Using LDA in GPAW, we look for the biaxial strain in the (010) plane at which the effective hole mass of Al2In2SeS3 (Pm) equals 0.566 mₑ to within 0.004 mₑ. Structural relaxation was done beforehand with PBEsol. Only the settings -1.5, -0.75, 0, +0.75 and +1.5 % can be computed, and the search is restricted to these values.

The search begins at 0 %, with a result of 0.516 mₑ.

Since the result is too low and the direction is not yet known, a second run follows at -1.5 %, giving 0.477 mₑ.

Drawing a straight line through the last two results, we expect the target at about +1.92 %. The nearest setting we can use is +1.5 %, and it gives 0.565 mₑ.

This is within the tolerance, so the search ends here.